# Search for the share of B replaced by N that gives Hf2BO (R-3m) the wanted mean nearest-neighbour distance

For Hf2BO (R-3m), the share of B replaced by N was sought at which the calculated mean nearest-neighbour distance equals 2.2588 Å within 0.0030 Å. All runs used MACE-MPA-0 in MACE. At 0, 25, 50 and 75 %, and at no other setting, runs could be performed.

Starting at 75 %, the calculation yields 2.2541 Å. At the outermost setting the value already fell short of the target, which leaves settings on one side only. Of these, 25 % is run next, with a result of 2.2981 Å. As 25 % and 75 % give results on either side of the target, the search continues at 50 %, which lies between them. The value there is 2.2670 Å. For the neighbouring settings 50 % and 75 %, the results lie on either side of 2.2588 Å, yet neither is close enough. The search therefore ends without a match. The nearest result, 2.2541 Å, belongs to 75 %, and a linear estimate puts the target at about 66 %.